Using PBE+D3(BJ) in VASP, the interlayer binding energy was calculated for one candidate at a time, to find which of 8 sheets that contain zirconium reaches 0.24 J/m², within 0.01 J/m². Earlier calculations give the following values of layer spacing for the candidates.

```
candidate	form	layer spacing (Å)
ZrTeSe	turned 180°, Se over Te	6.9924
ZrTiBr2	parallel, Br over Br	9.7104
ZrSeS	turned 180°, S over Se	6.4656
ZrS2	turned 180°, S over Zr	5.8208
ZrBrN	turned 180°, Br over Br	10.2204
ZrTe2	turned 180°, Te over a deeper Te	6.7750
ZrCl	turned 180°, Cl over Cl	9.3352
ZrAsBr	turned 180°, As over As	6.4277
```

For sheets that contain zirconium, previous calculations suggest a simple rule: where the layer spacing is larger, the interlayer binding energy is mostly lower. The next candidate is picked accordingly. The search begins with ZrS2, which gives 0.36 J/m². Above the target, so the search turns to a larger layer spacing. For ZrCl, with a layer spacing of 9.3352 Å, the result is 0.24 J/m². That matches the target of 0.24 J/m², and the search ends with this crystal.